# Finding the share of Ge replaced by Si that gives Ge4Sn (C2/m) a target lattice parameter a

We want the share of Ge replaced by Si at which Ge4Sn (C2/m) has a lattice parameter a of 13.524 Å, give or take 0.030 Å. The runs below use MACE-MPA-0 in MACE. The choice is limited to 0, 12.5, 50, 87.5 and 100 %, so any answer has to be one of those.

At 0 % the result is 13.821 Å. Too high on the first try, and that try was already at one end of the range. So the remaining candidates all lie on one side, and the next run uses 12.5 %, giving 13.748 Å. A linear estimate from the last two runs says about 51 %. So the next run is at 50 %, the nearest available, giving 13.571 Å.

The last step helped but fell short, so the next run goes further, to 100 %. The result is 13.392 Å. Between 50 % and 100 % the value crosses the target, so 87.5 % is next. It comes out at 13.436 Å. Neither 50 % nor 87.5 % is within the tolerance, although the target of 13.524 Å sits between their results and no setting lies between them. The closest result belongs to 50 %: 13.571 Å. A linear estimate places the target at about 63 %.

Here is the full list of runs, in the order I ran them:

| share replaced (%) | a (Å) |
|---|---|
| 0 | 13.821 |
| 12.5 | 13.748 |
| 50 | 13.571 |
| 100 | 13.392 |
| 87.5 | 13.436 |